At which pressure does the mean nearest-neighbour distance of GeBi2Te2S2 (Imm2) reach 2.655 Å, within 0.001 Å? Calculations with PBEsol in the unnamed code are used to find out. Results can be obtained at 0, 2, 4 and 6 GPa, but not at intermediate settings.

Starting at 0 GPa, the calculation returns 2.663 Å.

The current result is too high, and pressure usually brings the atoms closer together. This points to 4 GPa as the next setting. The run there gives 2.655 Å. With 2.655 Å at 4 GPa, the requirement is satisfied. In total, two runs were made.